## Crystals that contain molybdenum: selection by quasiparticle mass enhancement

This section searches 12 crystals that contain molybdenum for a crystal with a quasiparticle mass enhancement of 1.140, allowing a deviation of 0.010. Calculations with PBEsol+DMFT in w2dynamics 1.1.5 on the bands of Quantum ESPRESSO 7.5 are carried out for one candidate after another. Before these calculations, the structures had been relaxed with r2SCAN. The calculations assume a paramagnet at 600 K.

From earlier calculations, the maximum instantaneous d-shell moment is known for every candidate. The values are shown below.

```
candidate  structure  max. instantaneous moment of a d shell (μB)
Sr4WMoO8        Cmmm                                         2.27
CrMoP2         P-3m1                                         1.97
MoAs            Pnma                                         1.76
WMo            Fd-3m                                         1.73
VMo4Si2Ge     I4/mcm                                         1.85
Al10WMo         P312                                         1.73
Ta3WMo2       P4/mmm                                         1.73
AlMo            Cmmm                                         1.73
Mo2C           P-31m                                         1.75
TaMoN2          Pmm2                                         1.69
MoSi2           Cmcm                                         1.68
AlPtMo6         Pm-3                                         1.77
```

The choice is guided by earlier results for crystals that contain molybdenum, in which a larger maximum instantaneous d-shell moment was mostly accompanied by a larger quasiparticle mass enhancement. For the first candidate, WMo, the calculated quasiparticle mass enhancement is 1.047. Since the result is below the target, a crystal with a larger maximum instantaneous d-shell moment is chosen next. This is MoAs, whose maximum instantaneous d-shell moment is 1.76 μB, and its result is 1.143. That result is within the tolerance, so this is the crystal that was sought.